We have 11 point defects in crystals that contain arsenic and want one with a change in volume per atom of -0.817 %, give or take 0.100 %. The change in volume per atom is calculated with PBE, using GPAW 26.7.0, for one crystal at a time.

Before starting, it helps to look at what is already known. The distance to the site's neighbours of each candidate has been calculated before and is given below.

```
candidate	crystal structure	defect	mean distance to neighbours (Å)
GaIn5As6	Pm	16.7% Se	2.77
Nb4AsP3	C2	6.25% Hf	2.61
In6SbAs4P	R3	Si-doped, cell of 24 atoms	2.59
Ga3Sb2As	P3m1	Te-doped, cell of 24 atoms	2.80
K2AgAs	Cmcm	12.5% Sn	2.70
Al3Sb2As	P3m1	Sn-doped, cell of 24 atoms	2.79
Ga2In2SbAs3	Pm	Cd-doped, cell of 32 atoms	2.69
BeGeAs2	R3m	B-doped, cell of 28 atoms	2.16
Nb2AsP	Pc	Ta-doped, cell of 32 atoms	2.59
Al2GaInSb2As2	Pm	Pb-doped, +1.2% biaxial strain in the (001) plane, cell of 32 atoms	2.89
In5Sb2As3	Cm	20% Hg	2.70
```

Earlier results for point defects in crystals that contain arsenic show that those with a larger distance to the site's neighbours mostly have a larger change in volume per atom. We use this to guide the choice.

1. The first candidate is GaIn5As6 with 16.7% Se, and its change in volume per atom comes out as 3.043 %.
2. The result is above the target, so the next candidate should have a smaller distance to the site's neighbours. We take B-doped BeGeAs2, whose distance to the site's neighbours is 2.16 Å, and get -0.871 %.

This result agrees with -0.817 % within the tolerance, and the search ends with this crystal after two runs.